The volume per atom of TaNbW2 (P2/m) depends on the biaxial strain in the (001) plane. The setting at which it reaches 16.202 Å³, within 0.030 Å³, is located here by calculations with PBEsol in VASP 6.6.1. The available settings are restricted to -2, -1, 0, +1 and +2 %, and no intermediate values can be computed.

The initial run is made at 0 %. It gives 16.467 Å³. The next run uses −2 % and gives 16.221 Å³. This setting was chosen because the value so far was too high, and stretching a crystal usually gives it more volume. This result agrees with the target of 16.202 Å³ within the tolerance, and the search ends after two runs.